The pressure required for TiCo2Mo2Si3 (Cmcm) to have a density of 7.113 g/cm³, within a tolerance of 0.009 g/cm³, is found through a series of PBE calculations in the unnamed code. Runs can be carried out at 0, 2, 4 and 6 GPa, and at no other setting.

At 2 GPa, the initial run gives 6.993 g/cm³. It is known that pressure raises the density. As the result so far is too low, the search moves to 4 GPa, where the value is 7.056 g/cm³. By a linear estimate through the last two points, the target lies at about 5.8 GPa. The next run therefore uses 6 GPa and gives 7.116 g/cm³. This satisfies the tolerance, which concludes the search.